Which of 11 crystals that contain hafnium has a maximum zone-centre phonon frequency without LO shift of 562 cm⁻¹, within 20 cm⁻¹? The maximum zone-centre phonon frequency without LO shift is calculated with r2SCAN in GPAW, one candidate at a time. From earlier calculations, each candidate has a known volume per atom:

\begin{tabular}{lrr}
\hline
candidate & structure & volume per atom (Å³) \\
\hline
HfRu & CsCl type & 16.926 \\
HfAl & Cmcm & 18.818 \\
ZrHf & WC type & 22.937 \\
HfCu2P2 & P-3m1 & 15.311 \\
HfS & WC type & 17.177 \\
HfZn & CsCl type & 17.694 \\
HfBe2 & P6/mmm & 13.133 \\
Hf2Cu & I4/mmm & 18.618 \\
HfTe & WC type & 23.383 \\
HfB2 & P6/mmm & 9.924 \\
HfSiSe & P4/nmm & 18.123 \\
\hline
\end{tabular}

Among crystals that contain hafnium, earlier results show that a larger volume per atom mostly goes with a lower maximum zone-centre phonon frequency without LO shift, and the choice follows this.

1. First up: ZrHf, with a maximum zone-centre phonon frequency without LO shift of 121 cm⁻¹.
2. Too low. Turning to a smaller volume per atom, the next candidate is HfCu2P2 (15.311 Å³), which gives 358 cm⁻¹.
3. Since the result falls short of the target, HfBe2 follows, with a smaller volume per atom of 13.133 Å³, and yields 633 cm⁻¹.

After three runs, the search ends with no crystal found. The rule behind the search, together with the results obtained, places the wanted volume per atom between 13.133 Å³ and 15.311 Å³. None of the remaining untried candidates lies there. Closest: HfBe2, with 633 cm⁻¹.